Calculations with HSEsol in the unnamed code are made for one candidate at a time, to find which of 13 crystals of space group R3m that contain phosphorus has a minimum direct gap of 2.9 eV within 0.1 eV. Relaxation of the structures had been carried out beforehand with PBE.

Values of the mean atomic mass are known for all candidates and are summarised below.

\begin{tabular}{lr}
\hline
candidate & mean atomic mass (u) \\
\hline
Al2Ga2AsP3 & 45 \\
Al3Ga2Sb2P3 & 56 \\
In5As2P3 & 82 \\
Ti2GaNi2P & 52 \\
Ga5As2P3 & 59 \\
In2AsP & 84 \\
AlInAsP & 62 \\
Al2AsP & 40 \\
Ti2InNi2P & 60 \\
Al4GaAs4P & 51 \\
Ga2AsP & 61 \\
Al2SbP & 52 \\
Ti2AlNi2P & 45 \\
\hline
\end{tabular}

For crystals of space group R3m that contain phosphorus, a higher mean atomic mass has mostly been found together with a smaller minimum direct gap. The next candidate is chosen on this basis.

The search starts with Ti2GaNi2P, giving 0.8 eV. The value lies below the target. The next candidate, Al2AsP, has a lower mean atomic mass (40 u) and yields 2.9 eV. The target value of 2.9 eV is reached with this crystal, after two runs in total.